**Searching crystals of space group P-42m for a chosen volume per atom**

This search goes through 12 crystals of space group P-42m to find one with a volume per atom of 13.17 Å³, within 0.80 Å³. The volume per atom is calculated with PBE in GPAW, one candidate at a time.

We already know the mean atomic mass of all candidates. It is listed below.

| candidate | mean atomic mass (u) |
|---|---|
| AlGaIn2Sb4 | 101.7 |
| Zr3HfSe8 | 90.3 |
| Zr2HfTiSe8 | 86.7 |
| CaMgZn2O4 | 32.4 |
| Ga2NiTe4 | 101.2 |
| YAl2InN4 | 39.2 |
| Zr3HfO8 | 48.3 |
| Zr3HfS8 | 59.1 |
| Li2HgI4 | 103.2 |
| Zn4TeSeO2 | 62.5 |
| Si6SnPb | 61.8 |
| NaLi2ZrCuSe4 | 56.4 |

Here a trend helps: among crystals of space group P-42m, a higher mean atomic mass mostly goes with a larger volume per atom, according to earlier results. This guides which candidate to try next. As a first try, Zr2HfTiSe8 gives 23.56 Å³. Because the result is too high, we choose NaLi2ZrCuSe4, whose mean atomic mass of 56.4 u is lower. Its result is 26.85 Å³. Contrary to expectation, NaLi2ZrCuSe4 moved the result away from the target. The mean atomic mass alone does not decide the outcome, and the search goes on. Because the result is too high, we choose CaMgZn2O4, whose mean atomic mass of 32.4 u is lower. Its result is 13.51 Å³. This crystal matches the target, which ends the search after three runs.